Which of 10 crystals that contain scandium has a Young's modulus of 40.43 GPa, within 10.00 GPa? The Young's modulus is calculated with PET-OMAD-S in UPET 0.3.1, one candidate at a time. The table gives the formation energy of every candidate from earlier calculations.

```
candidate            formation energy (eV/atom)
ScAlInN3 (P3m1)                           -1.01
ScAl2InSb4 (Pmm2)                         -0.14
ScNbTe2 (P-3m1)                           -0.67
YSc2AlN4 (Pm)                             -1.66
Sc3Al3Ga2As8 (Cmm2)                       -0.51
BaScAg2Sb4 (P4mm)                         -0.52
YSc2N3 (P-3m1)                            -1.98
LuScBiSb (R3m)                            -0.80
Sc2Ge (P6_3/mmc)                          -0.68
Sc2AlIn2N5 (R-3m)                         -0.97
```

Within crystals that contain scandium, earlier results show formation energy and Young's modulus mostly moving in opposite directions, a higher formation energy with a lower Young's modulus. This guides the search.

1. The first candidate is Sc2AlIn2N5, with a Young's modulus of 283.32 GPa.
2. Too high. Next is a crystal with a higher formation energy: ScAl2InSb4, at -0.14 eV/atom. It gives 37.46 GPa.

This is within the tolerance, and the search stops at this crystal after two runs.